### Matching a required maximum zone-centre phonon frequency without LO shift within a set of crystals that contain scandium

Using PET-MAD-S 1.6 in UPET, calculate the maximum zone-centre phonon frequency without LO shift of 8 crystals that contain scandium one by one until one comes to 292 cm⁻¹ within 20 cm⁻¹.

Previously calculated mean nearest-neighbour distance per candidate:

| candidate | mean nearest-neighbour distance (Å) |
|---|---|
| Sc3AlIn2N6 (C2/m) | 2.1832 |
| ScAs (rock salt) | 2.7422 |
| ScN (rock salt) | 2.2392 |
| ScSb (rock salt) | 2.9473 |
| ScP (rock salt) | 2.6626 |
| Sc2Nb2CN3 (R-3m) | 2.2094 |
| ScBi (rock salt) | 3.0105 |
| Sc3CdC (Pm-3m) | 2.4511 |

Past results for crystals that contain scandium: where the mean nearest-neighbour distance is larger, the maximum zone-centre phonon frequency without LO shift is mostly lower. Choosing candidates on that basis.

1. For Sc3CdC, taken first, the calculated maximum zone-centre phonon frequency without LO shift is 461 cm⁻¹.
2. Result above target. Next candidate ScP, whose mean nearest-neighbour distance of 2.6626 Å is larger. It gives 291 cm⁻¹.

Match found: this is the crystal that was looked for. Search closed.